# Data on Li2S (antifluorite): share of S replaced by Te and the resulting mean nearest-neighbour distance

At which share of S replaced by Te does the mean nearest-neighbour distance of Li2S (antifluorite) come to 2.6177 Å, within 0.0200 Å? Calculations with PBEsol in VASP are used to answer this. Calculations are available only at the following settings: 0, 25, 75 and 100 %.

Starting at 0 %, the result is 2.4482 Å.

The search proceeds to 75 % and obtains 2.6143 Å. This follows from the first run, made at the edge of the range, having returned too low a value, which left only one side to explore.

This value is acceptable, being within the tolerance, and the search concludes with two runs in all.